We vary the share of Ta replaced by Nb for TaAsO5 (Pnma). The goal is a lattice parameter a of 11.7943 Å, within 0.0004 Å. The calculations use PBE in VASP. The runs are limited to 0, 25, 50, 75 and 100 %.

We start at 100 %. The result is 11.7891 Å. The first run was made at an extreme setting. Its result was too low. That leaves only the settings on one side. The next choice is 75 %, which gives 11.7919 Å.

A straight line through the last two runs reaches the target at about 54 %. The nearest available setting is 50 %. It gives 11.7944 Å. This result matches 11.7943 Å within the tolerance. So the search is complete.

The following table summarizes each run from the steps above. Rows appear in the order of the calculations.

```
share replaced (%),a (Å)
100,11.7891
75,11.7919
50,11.7944
```